To find a crystal with a formation energy of −1.37 eV/atom, within 0.09 eV/atom, among 9 crystals that contain aluminium, we calculate the formation energy of the candidates one by one, with r2SCAN in VASP. The table below lists the known mean atomic mass of each candidate.

```json
[
  {"candidate": "Hf3TiAl2C2 (P-6m2)", "mean atomic mass (u)": 83},
  {"candidate": "AlGa3Sb3As (Amm2)", "mean atomic mass (u)": 85},
  {"candidate": "ScAl2GaN4 (P3m1)", "mean atomic mass (u)": 28},
  {"candidate": "ScAl2Ga3N6 (P-4m2)", "mean atomic mass (u)": 33},
  {"candidate": "YAlIn2N4 (I-4)", "mean atomic mass (u)": 50},
  {"candidate": "Cs2Al2As2O7 (Imm2)", "mean atomic mass (u)": 45},
  {"candidate": "TiAlAg (P6_3/mmc)", "mean atomic mass (u)": 61},
  {"candidate": "HfAl2PbO6 (I-42m)", "mean atomic mass (u)": 54},
  {"candidate": "AlCu6Bi (Pmm2)", "mean atomic mass (u)": 77}
]
```

Among crystals that contain aluminium, a higher mean atomic mass has mostly gone with a higher formation energy in earlier results. We use this to decide which candidate to try. The search begins with AlCu6Bi, whose formation energy turns out to be 0.05 eV/atom. Since the value is too high, we pick a candidate with a lower mean atomic mass. That is YAlIn2N4, at 50 u, which yields −0.85 eV/atom. From a linear estimate based on the last two results, the target lies at a mean atomic mass of about 34 u. The nearest remaining candidate, ScAl2Ga3N6 with 33 u, gives −1.16 eV/atom. We are above the target, so we move to a lower mean atomic mass and take ScAl2GaN4 (28 u). The result is −1.42 eV/atom. The search is complete after four runs, since this crystal meets the requirement.